Screening crystals of space group Cmc2_1 by effective electron mass

This search asks which of 11 crystals of space group Cmc2_1 has an effective electron mass of 0.360 mₑ, within 0.050 mₑ. We calculate the effective electron mass with rev-vdW-DF2 in VASP, one candidate at a time. Earlier calculations give the band gap of each candidate, listed below.

| candidate | band gap (eV) |
|---|---|
| In2Te5 | 0.6 |
| BrF3 | 2.0 |
| GePbO2 | 1.6 |
| Ge4TeSe3 | 0.5 |
| HBr | 4.4 |
| ZnSnO2 | 0.8 |
| Ge4Se3S | 0.8 |
| Sn2SbS2I3 | 0.7 |
| HCl | 5.6 |
| IF3 | 1.7 |
| Sn4Te3S | 0.3 |

Among crystals of space group Cmc2_1, a larger band gap mostly goes with a larger effective electron mass, according to earlier results. The search uses this to pick candidates.

1. The search begins with ZnSnO2, which gives 0.228 mₑ.
2. To raise the value, the next candidate is GePbO2, with a larger band gap of 1.6 eV. It gives 0.361 mₑ.

The result falls within the tolerance of the target, so this crystal is the one sought, found after two runs.